## MoSeS (R3m): finding the biaxial strain in the (0001) plane that gives the wanted density

This search looks for the biaxial strain in the (0001) plane giving MoSeS (R3m) a density of 6.324 g/cm³, with a tolerance of 0.020 g/cm³. Each run is a PBE+D3(BJ) calculation in GPAW 26.7.0. Runs can only be done at -2, -1, 0, +1 and +2 %. Nothing in between is available.

Starting at +2 %, the result is 6.074 g/cm³. Because stretching a crystal usually lowers its density, and the current value is too low, +1 % is the setting to try next. It gives 6.159 g/cm³.

The last two runs, joined by a straight line, point to roughly -0.9 %. Running at -1 %, the nearest available, gives 6.335 g/cm³. Inside the tolerance, so no further runs are needed. Three runs in all.